The mean nearest-neighbour distance of ZnHgSeS (P3m1) as a function of biaxial strain in the (11-20) plane

The task is to find the biaxial strain in the (11-20) plane at which ZnHgSeS (P3m1) has a mean nearest-neighbour distance of 2.4341 Å, to within 0.0010 Å. The calculations use PBEsol in VASP. The choice of settings is limited to -1, -0.5, 0, +0.5 and +1 %.

A first run at -1 % returns 2.4273 Å. The value so far is too low. Since stretching a crystal usually moves its atoms apart, the next run uses 0 %. It gives 2.4411 Å.

From the last two runs, a linear estimate gives roughly -0.51 %. The nearest setting is -0.5 %, with a result of 2.4341 Å. The run at -0.5 % gives 2.4341 Å and meets the target. In total the search needed three runs.

All runs from this section are collected in the following table in the order they were carried out.

```
strain (%)  mean nearest-neighbour distance (Å)
-1                                       2.4273
0                                        2.4411
-0.5                                     2.4341
```